**Pressure and the lattice parameter c of La2NiSnO6 (P4/mmm)**

We seek the pressure at which La2NiSnO6 (P4/mmm) has a lattice parameter c of 7.9046 Å, within 0.0100 Å. The answer comes from PBEsol calculations in VASP. We can compute results at 0, 3, 6, 9 and 12 GPa, and at no other setting.

The first run, at 3 GPa, gives 7.9567 Å.

The current result is too high. Because pressure usually shortens the lattice parameters, the search turned to 9 GPa, which gave 7.8542 Å.

Drawing a straight line through the last two results gives about 6.0 GPa. The run at 6 GPa, the nearest setting, yields 7.9040 Å.

The result lies within the tolerance. No further runs are needed.